To find the share of B replaced by Al at which BN (zinc blende) attains a mean nearest-neighbour distance of 1.57 Å, within 0.02 Å, we performed a series of PET-OMAD-S calculations with UPET. Since runs are possible only at 0, 25, 50, 75 and 100 %, the answer is restricted to these values.

We began at 50 %, where the calculation yields 1.69 Å. The result lies above the target. Because one run alone does not indicate the direction of change, we carried out a second calculation at 75 %, which yields 1.74 Å. Since the change went the wrong way, the following run was placed on the opposite side, at 25 %. It gives 1.64 Å. The last step moved the value in the right direction but not far enough, so we continued to 0 %, which gives 1.56 Å. This value lies within the tolerance, so the search was complete after four runs.

The following table reports each of these runs in turn, following the order in which they were performed.

<table>
<tr><th>share replaced (%)</th><th>mean nearest-neighbour distance (Å)</th></tr>
<tr><td>50</td><td>1.69</td></tr>
<tr><td>75</td><td>1.74</td></tr>
<tr><td>25</td><td>1.64</td></tr>
<tr><td>0</td><td>1.56</td></tr>
</table>